## Target band gap within a set of crystals that contain silicon

Among 12 crystals that contain silicon, one is sought whose band gap equals 8.7 eV to within 0.3 eV. Calculations with PBE0 in VASP 6.6.1 are made for a single candidate at a time. Structural relaxation was carried out separately, with r2SCAN, before the present calculations were run.

The mean atomic mass is already known for every candidate and is listed below.

| candidate | structure | mean atomic mass (u) |
|---|---|---|
| Si2GeO6 | C222 | 24.98 |
| Si2SnCO8 | C2 | 26.24 |
| Ca3SiO | Pm-3m | 32.86 |
| Ca6SiSnO2 | P4/mmm | 41.93 |
| ZrTiSi2O8 | P3 | 26.94 |
| Cu2HgSiTe4 | Aem2 | 108.27 |
| HfSi2GeO8 | P-1 | 36.27 |
| ZrHfSi2O8 | P2 | 37.82 |
| SiGe2 | P3m1 | 57.78 |
| ZnSiSbAs | I2_12_12_1 | 72.54 |
| Si2GeSnO8 | Immm | 31.29 |
| SiCO4 | P321 | 17.35 |

In earlier work on crystals that contain silicon, those with a higher mean atomic mass were mostly found to have a smaller band gap. Candidates are picked with this in mind.

Starting with Si2SnCO8 gives a band gap of 5.8 eV.

This is too low, so a crystal with a lower mean atomic mass comes next: SiCO4, whose mean atomic mass is 17.35 u. It gives 8.6 eV.

This meets the target of 8.7 eV to within tolerance, and the search among the crystals ends.